We sought the biaxial strain in the (001) plane at which the band gap of InCu7O4 (C2/m) reaches 0.319 eV, within 0.008 eV, using LDA calculations in VASP. The crystal structures had been relaxed beforehand with a different method, r2SCAN. The accessible settings are restricted to -3, -2, -1 and 0 %.

At 0 %, the first calculation gave 0.383 eV. Starting at the limit of the range, the first run gave too high a value. The remaining settings all lie on one side of it. Of these, −1 % comes next. Its run gives 0.334 eV. Since the last step moved toward the target without reaching it, we went on to −2 %. This gave 0.292 eV. The search ends without a suitable setting. The neighbouring settings −2 % and −1 % bracket the target of 0.319 eV. Both results lie outside the tolerance. The nearer result is 0.334 eV, obtained at −1 %. Linear interpolation places the target at about −1.4 %.